The strain normal to the plane of Au5Pd3Sn8 (P-3m1) is to reach 0.78 % within 0.20 %. The biaxial strain in the (0001) plane needed is found by calculations with r2SCAN in VASP. Only the settings -1.5, -0.75, +0.75 and +1.5 % are available for runs.

First run at -1.5 % gives 1.61 %.

The result is too high, and a crystal that is stretched in a plane usually gets thinner across it. The search therefore continues with -0.75 %, giving 0.79 %.

The search is complete after two runs, as this result lies within tolerance.